Among 12 crystals of space group R3 that contain iridium, a crystal is sought whose maximum zone-centre phonon frequency without LO shift equals 358.57 cm⁻¹, within 20.00 cm⁻¹. Each candidate is calculated in turn with PET-OMat-S in UPET 0.3.1. Earlier calculations give the mean nearest-neighbour distance of each candidate, as listed below.

| candidate | mean nearest-neighbour distance (Å) |
|---|---|
| Ir4Si3Ge | 2.4786 |
| NiIr3Si4 | 2.4219 |
| Li2IrOsO6 | 1.9340 |
| Fe3PdIr3 | 2.6054 |
| Al4Pt3Ir | 2.5848 |
| PtIr3Sn4 | 2.7275 |
| CrIr3Si4 | 2.3533 |
| FeIr3Sn4 | 2.7119 |
| Ir3RuSn4 | 2.7527 |
| Co3IrSi4 | 2.3325 |
| V2IrRuO6 | 2.0384 |
| Ni3IrSi4 | 2.3829 |

Previous results show a trend within crystals of space group R3 that contain iridium: a larger mean nearest-neighbour distance mostly goes with a lower maximum zone-centre phonon frequency without LO shift. The search uses this to choose. For the first candidate, Ni3IrSi4, the maximum zone-centre phonon frequency without LO shift comes out as 379.89 cm⁻¹. The value is above the target. Moving to a larger mean nearest-neighbour distance, the search turns to Ir4Si3Ge (2.4786 Å), which gives 327.81 cm⁻¹. A straight line through the last two results places the target at a mean nearest-neighbour distance of about 2.4221 Å. Of the remaining candidates, NiIr3Si4 comes closest (2.4219 Å), and it gives 366.21 cm⁻¹. This crystal is therefore the one sought, and the search ends.